Which of 8 crystals of four elements has a band gap of 0.85 eV within 0.04 eV? Candidates are calculated one at a time with vdW-DF3-opt2 in Quantum ESPRESSO. Structural relaxation was done separately, with PBEsol, prior to these calculations.

Each candidate's mean atomic mass is available in advance, as listed:

```json
[
  {"candidate": "Li3NbTe3Se (R3m)", "mean atomic mass (u)": 71.9},
  {"candidate": "NbCu3Te3Se (R3m)", "mean atomic mass (u)": 93.2},
  {"candidate": "NbAg3Te3Se (R3m)", "mean atomic mass (u)": 109.8},
  {"candidate": "NbAu3Te3Se (R3m)", "mean atomic mass (u)": 143.2},
  {"candidate": "BiSbTe2S (Cm)", "mean atomic mass (u)": 123.6},
  {"candidate": "InSbTe2S (Cm)", "mean atomic mass (u)": 104.8},
  {"candidate": "GaAg2BTe4 (I-4)", "mean atomic mass (u)": 100.8},
  {"candidate": "GaAg2BSe4 (I-4)", "mean atomic mass (u)": 76.5}
]
```

Earlier results for crystals of four elements show that a higher mean atomic mass mostly goes with a smaller band gap. This guides the choice among crystals of four elements. First run: BiSbTe2S, giving 0.00 eV. To raise the value, a crystal with a lower mean atomic mass is taken: GaAg2BSe4, at 76.5 u. Its result is 0.81 eV. The target of 0.85 eV is met by this crystal, and the search stops here.